## Finding a specified formation energy among crystals that contain vanadium

The question is which of 12 crystals that contain vanadium has a formation energy of -0.8996 eV/atom, within 0.0600 eV/atom. We calculate the formation energy for one candidate at a time, with PBE+D3(BJ) in VASP 6.6.1.

The table below lists the volume per atom of each candidate, known from earlier calculations.

| candidate | structure | volume per atom (Å³) |
|---|---|---|
| VAlSe2S2 | Pm | 18.99 |
| Hf3V2Te10 | P-3m1 | 26.49 |
| VMo2SnS8 | P-6m2 | 18.17 |
| VMoTe2S2 | P3m1 | 20.10 |
| VInSe2S2 | P-6m2 | 20.04 |
| VOF3 | P2_1/c | 13.92 |
| NbVW2Se4S4 | P-6m2 | 18.65 |
| TiVTe2Se2 | Pm | 22.18 |
| VSbO4 | P-6m2 | 11.96 |
| VW3SeS7 | P3m1 | 17.50 |
| VPtTe2Se2 | Pm | 21.91 |
| VWO4 | P-6m2 | 11.03 |

Previous results for crystals that contain vanadium suggest a rule we can use here: a larger volume per atom mostly comes with a higher formation energy. We pick candidates accordingly.

1. We begin with Hf3V2Te10. Result: -0.5865 eV/atom.
2. The value exceeds the target. A candidate with a smaller volume per atom is VPtTe2Se2 (21.91 Å³), and its result is -0.3627 eV/atom.
3. Contrary to the rule of thumb, VPtTe2Se2 took us further from the target. The volume per atom evidently does not decide everything, and the search goes on. We are above the target and go to a smaller volume per atom: the calculation for VMo2SnS8, with a volume per atom of 18.17 Å³, yields -0.7248 eV/atom.
4. A straight line through the two latest points gives a volume per atom of about 16.36 Å³. The nearest candidate left is VW3SeS7 (17.50 Å³), which gives -0.9197 eV/atom.

Hence this crystal is the one we set out to find, and the search ends.